Among 13 crystals that contain arsenic, one with an estimated Vickers hardness of 6.1 GPa is sought, within 0.1 GPa. The candidates are calculated one by one with PET-OMAD-S in UPET. Earlier calculations give the formation energy for every candidate. They are listed here.

```json
[
  {"candidate": "In3AsPN (P3m1)", "formation energy (eV/atom)": 0.0352},
  {"candidate": "Al8AsP7 (Cm)", "formation energy (eV/atom)": -0.2797},
  {"candidate": "GaIn4As5 (Cm)", "formation energy (eV/atom)": -0.2118},
  {"candidate": "Al2GaSbAs2 (Cm)", "formation energy (eV/atom)": -0.2785},
  {"candidate": "Al4SbAs2P (P-42m)", "formation energy (eV/atom)": -0.3540},
  {"candidate": "Al5InAsP5 (R3)", "formation energy (eV/atom)": -0.4784},
  {"candidate": "Al3Ga2BAs6 (P3m1)", "formation energy (eV/atom)": -0.2022},
  {"candidate": "GaIn2As3 (I-4m2)", "formation energy (eV/atom)": -0.2193},
  {"candidate": "Al8Sb3As2P3 (Pm)", "formation energy (eV/atom)": -0.3210},
  {"candidate": "Al3AsP2 (I-4m2)", "formation energy (eV/atom)": -0.5186},
  {"candidate": "Al5Sb3As2 (Imm2)", "formation energy (eV/atom)": -0.2259},
  {"candidate": "Ga4In2Sb3AsP2 (P1)", "formation energy (eV/atom)": -0.1876},
  {"candidate": "In6SbAsP4 (C222)", "formation energy (eV/atom)": -0.1591}
]
```

Among crystals that contain arsenic, a higher formation energy usually goes with a lower estimated Vickers hardness. The search uses this to pick the next candidate.

For Al3Ga2BAs6, the first candidate, the estimated Vickers hardness is 5.8 GPa.

The value falls short of the target. The search moves to a lower formation energy. Al2GaSbAs2 has -0.2785 eV/atom and gives 5.2 GPa.

Al2GaSbAs2 did not follow the tendency. Its result is further from the target. The formation energy is not the whole story, and the search goes on. A value that is too low calls for a lower formation energy, so Al5InAsP5, whose formation energy is -0.4784 eV/atom, is calculated next, giving 5.7 GPa.

The last result is too low. A lower formation energy should help, so Al3AsP2 (-0.5186 eV/atom) is calculated. It gives 6.1 GPa.

The search is complete after four runs. This crystal meets the target.